PET-MAD-S 1.6 calculations in UPET 0.3.1 are used to find the biaxial strain in the (11-20) plane at which TiMo3N4 (P-6m2) has a density of 8.07 g/cm³, to within 0.02 g/cm³. Only the settings 0, +1, +2 and +3 % are open for runs.

Starting at +3 %, the result is 7.85 g/cm³. So far the result is too low. Because stretching a crystal usually lowers its density, the search moves to +2 %. The result there is 7.96 g/cm³. Drawing a straight line through the last two results gives about +1.0 %. +1 % is the nearest setting and yields 8.08 g/cm³. That is near enough to 8.07 g/cm³, so the search ends after three runs.